The task is to find the pressure that gives ZnSnO2 (P4mm) a minimum direct gap of 2.748 eV, to within 0.030 eV. The runs use B3LYP in VASP 6.6.1. Each crystal structure had been relaxed with rev-vdW-DF2 beforehand. Calculations are available only at the following settings: 0, 2, 4 and 6 GPa.

The search begins at 0 GPa, with a result of 3.200 eV.

Starting at an extreme setting gave a value above the target. The remaining candidates therefore all lie on one side, and 4 GPa is tried next. The result is 2.746 eV.

That falls within the tolerance, which ends the search. It took two runs in total.

An interpolation between the runs gives about 3.98 GPa for exactly 2.748 eV.